For Ga2In2SbAs2P (C2), which pressure brings the volume per atom to 24.6 Å³, within 0.1 Å³? We calculate it with PBEsol, using GPAW. The settings we can actually compute are 0, 2, 4 and 6 GPa, and no others.

The first run, at 0 GPa, gives 26.1 Å³. We are too high at the moment. We know that pressure lowers the volume per atom. That points to 2 GPa, which gives 25.3 Å³. A straight line through the last two runs reaches the target at about 3.7 GPa. The nearest available setting is 4 GPa, and it gives 24.6 Å³. This is close enough to 24.6 Å³, within the tolerance. The search ends after three runs.